Which strain along [001] under uniaxial stress gives ScGeSbTe2Se2 (I-4m2) the transverse strain we want?

At which strain along [001] under uniaxial stress does the transverse strain of ScGeSbTe2Se2 (I-4m2) reach -0.10 %, within 0.02 %? I answer this with r2SCAN calculations in VASP. You can choose among -2.4, -1.2, +1.2 and +2.4 %, since these are the settings at which runs can be done.

I begin with -1.2 %, which yields 0.10 %.

The value so far is too high. Since a crystal that is stretched in one direction usually shrinks across it, I know which side to search on, and I try +1.2 % next. It gives -0.10 %.

That is close enough to -0.10 %, and the search ends.